Selecting crystals that contain beryllium by band gap

Among 11 crystals that contain beryllium, one with a band gap of 1.60 eV within 0.20 eV is sought. SCAN calculations in VASP 6.6.1 treat one candidate at a time.

The candidates and their mean atomic masses, known in advance:

```
candidate           mean atomic mass (u)
Li2Be2SbAs (P-6m2)                  38.1
ZnBeS2 (P-4m2)                      34.6
ZnBeSn2As4 (I-42m)                  76.4
ZnBePb2As4 (I-42m)                  98.6
Be2Cd2Te3Se (R3m)                   88.1
BeSe (zinc blende)                  44.0
BeO (zinc blende)                   12.5
MgBe2P2 (P-3m1)                     20.9
BeTe (zinc blende)                  68.3
BeTe (rock salt)                    68.3
BeSiN2 (I-42d)                      16.3
```

The candidates are crystals that contain beryllium. Earlier results for crystals that contain beryllium indicate that a higher mean atomic mass mostly comes with a smaller band gap, and this guides which candidate is tried.

The first candidate is MgBe2P2, with a band gap of 1.03 eV. Too low: the search moves to a lower mean atomic mass, choosing BeO (12.5 u). The result is 7.78 eV. A linear estimate through the last two points gives a mean atomic mass of about 20.2 u, so BeSiN2, at 16.3 u, is next. It yields 4.21 eV. The search did not find the wanted crystal. Its mean atomic mass should fall between 16.3 u and 20.9 u, going by the rule followed and the results from three runs. No candidate left untried lies in that interval. The closest result was for MgBe2P2, with 1.03 eV.